Calculations with r2SCAN in the unnamed code are used to find out which biaxial strain in the (001) plane brings the strain normal to the plane of KCu4S3 (P4/mmm) to −2.27 %, to within 0.20 %. Only a fixed set of settings is available for the runs, namely -2, -1, +1 and +2 %.

Starting at −2 %, the calculated value is 2.48 %.

At this stage the value is too high. Since a crystal that is stretched in a plane usually gets thinner across it, the search moved to +1 %, and the calculation there gave −1.14 %.

From the last two runs, a straight line would reach the target near +1.9 %. Since the nearest available setting is +2 %, the next run uses it and gives −2.21 %.

With this value inside the tolerance, the search is finished.

Below, the runs are shown together in one table, in the same order as they were carried out.

| strain (%) | normal strain (%) |
|---|---|
| −2 | 2.48 |
| 1 | −1.14 |
| 2 | −2.21 |